Finding a crystal with a wanted maximum zone-centre phonon frequency without LO shift among crystals of space group I-42d

This search goes through 9 crystals of space group I-42d to find one with a maximum zone-centre phonon frequency without LO shift of 195 cm⁻¹, within 10 cm⁻¹. The maximum zone-centre phonon frequency without LO shift is calculated with PET-OMAD-S in UPET, one candidate at a time. Before we start, let's look at the mean nearest-neighbour distance of each candidate, as found in earlier calculations.

| candidate | mean nearest-neighbour distance (Å) |
|---|---|
| CaSiAs2 | 2.487 |
| InBN2 | 1.748 |
| AlAgTe2 | 2.663 |
| ZnBeS2 | 2.157 |
| CdGeP2 | 2.386 |
| Mg2TeSe | 2.633 |
| GaAgTe2 | 2.666 |
| KInS2 | 2.627 |
| SiSnAs2 | 2.493 |

What do earlier results for crystals of space group I-42d tell us? Mostly, a larger mean nearest-neighbour distance goes together with a lower maximum zone-centre phonon frequency without LO shift, and we will let this guide the choice.

Starting with AlAgTe2, the calculation yields 310 cm⁻¹. The value lies above the target. A crystal with a larger mean nearest-neighbour distance is therefore next: GaAgTe2, whose mean nearest-neighbour distance is 2.666 Å. It gives 199 cm⁻¹. This crystal matches the target, which ends the search after two runs.